The task is to find the strain along [001] under uniaxial stress at which La2LuAlO6 (C2/m) has a uniaxial stress of -2.00 GPa, to within 0.40 GPa. The calculations use MACE-MPA-0+D3(BJ) in MACE. Only the settings -1.6, -0.8, +0.8 and +1.6 % are available for runs.

The search begins at +1.6 %, with a result of 4.24 GPa. It is known that more stretching needs more tensile stress. The value so far is too high, so the next run uses +0.8 %, with a result of 2.12 GPa. The linear estimate from the last two runs is about -0.75 %. We use the closest setting, -0.8 %, and get -2.13 GPa. This meets the target of -2.00 GPa within the tolerance, and the search stops.

The following table summarizes every run in the order in which it was performed.

\begin{tabular}{lr}
\hline
strain (\%) & uniaxial stress (GPa) \\
\hline
1.6 & 4.24 \\
0.8 & 2.12 \\
-0.8 & -2.13 \\
\hline
\end{tabular}